**Search over biaxial strain in the (001) plane for a chosen volume per atom of MgO (rock salt)**

The volume per atom of MgO (rock salt) was to be brought to 8.96 Å³, within 0.02 Å³, by choosing the biaxial strain in the (001) plane. Each run used PET-MAD-S 1.6 in UPET. Runs were possible only at -2.4, -1.6, -0.8 and 0 %.

A first calculation at -1.6 % returned 9.07 Å³.

It is known that stretching a crystal usually gives it more volume. Because the current value was too high, -2.4 % was chosen next. It gave 8.97 Å³. The tolerance was met at this point, and the search for 8.96 Å³ was complete.